# Selection from crystals of three elements by maximum zone-centre phonon frequency without LO shift

Among 16 crystals of three elements, a crystal with a maximum zone-centre phonon frequency without LO shift of 423 cm⁻¹, within 30 cm⁻¹, was sought. The maximum zone-centre phonon frequency without LO shift was calculated for one candidate at a time with PET-OMat-S in UPET 0.3.1.

For each candidate, the volume per atom is available from earlier calculations and is given in the following table.

```
candidate     structure  volume per atom (Å³)
Cr4MoN5           P-6m2                   8.5
LiMgAl     half-Heusler                  20.7
Cu3Au3Sn2         P-6m2                  17.5
Cr3GaB4            Pmmm                   8.8
NiRuSi3            I4mm                  12.7
Mn2Fe2Ni           Fmm2                  11.3
V5SnN6             C2/m                   9.6
HfVSi2           Pmn2_1                  15.1
Hf3Si3N8             C2                  11.9
AlAuTe2            P3m1                  31.6
TaIrGe     half-Heusler                  18.2
TiTaN2            P-3m1                  10.5
Si4Ge5Sn          I-4m2                  23.4
Cu5Au3Sn8            Pm                  21.1
FeCo2Pt4           R-3m                  14.0
Tl3SbBr6          Fm-3m                  41.4
```

Among crystals of three elements, a larger volume per atom has mostly gone with a lower maximum zone-centre phonon frequency without LO shift in earlier results, and the selection was made accordingly.

For Cu3Au3Sn2, the first candidate, the calculated maximum zone-centre phonon frequency without LO shift is 186 cm⁻¹. This is below the target, so a crystal with a smaller volume per atom was chosen next: Cr4MoN5, whose volume per atom is 8.5 Å³. It gives 642 cm⁻¹. Linear estimate: a volume per atom of about 12.8 Å³. Nearest remaining candidate: NiRuSi3, with 12.7 Å³. Result: 417 cm⁻¹. This crystal is the one sought, and the search ends after three runs.